Among 13 crystals that contain sulfur, you look for a bulk modulus of 86.71 GPa, with a tolerance of 3.00 GPa. The calculations run one by one in SIESTA with LDA.

For each candidate we already know the volume per atom from previous calculations, as the table shows.

| candidate | structure | volume per atom (Å³) |
|---|---|---|
| SiS2 | I-42d | 20.122 |
| Zn3CdTe2SeS | P3m1 | 25.369 |
| AlCdS2F | P4/mmm | 15.693 |
| Cd2SO | P4/mmm | 15.780 |
| LiInS2 | P3m1 | 21.763 |
| SnS2 | P6_3mc | 21.840 |
| LiGaS2 | P3m1 | 19.178 |
| CdCu3S4 | P3m1 | 18.055 |
| InS | Pnnm | 22.158 |
| ReSeS | P-3m1 | 17.527 |
| PtS2 | CdI2 type | 16.334 |
| Cd5Se4S | R3m | 26.758 |
| ZnCdHgS3 | P3m1 | 22.066 |

Past results for crystals that contain sulfur guide the search. In these crystals a larger volume per atom mostly means a lower bulk modulus.

Cd2SO comes first, with a bulk modulus of 116.04 GPa. That is too high, so the next candidate has a larger volume per atom: SiS2, with 20.122 Å³. It gives 35.18 GPa. Joining the last two results by a straight line, you expect the target at a volume per atom of about 17.355 Å³. You pick ReSeS, at 17.527 Å³, and get 63.00 GPa. Too low, so you choose PtS2, whose volume per atom is smaller at 16.334 Å³. The calculation gives 86.26 GPa. The value is close enough to 86.71 GPa, so this crystal is the answer.